The question addressed here is which biaxial strain in the (0001) plane gives BaSr2MgGe2O8 (P-3m1) a minimum direct gap of 3.882 eV, to within 0.007 eV. Runs are carried out with PBE in GPAW 26.7.0. The available runs are restricted to -4.5, -3, -1.5 and 0 %.

A first calculation at 0 % returns 3.762 eV.

The first run was made at one end of the range of settings, and its value came out too low. Only settings on one side of it therefore remain, so -3 % was run next, giving 3.878 eV.

With this the target of 3.882 eV is met to within tolerance, and no further runs are needed.